To find the share of S replaced by Te at which MgCdS2 (P3m1) has a volume per atom of 31.8 Å³ (within 0.5 Å³), calculations were run with PET-MAD-S 1.6+D3(BJ) using UPET 0.3.1. The settings covered by the runs are 0, 16.7, 50, 83.3 and 100 %. No other settings can be checked with this data.

A first run is made at 50 %. It gives 28.3 Å³.

Since the value is too low and the direction is not yet known, a second run is made at 100 %. The result is 33.8 Å³.

A linear estimate from the last two runs gives about 82 %. The next run is therefore at 83.3 %, the nearest available setting, and the result is 31.8 Å³.

This is within the tolerance, and the search ends after three runs.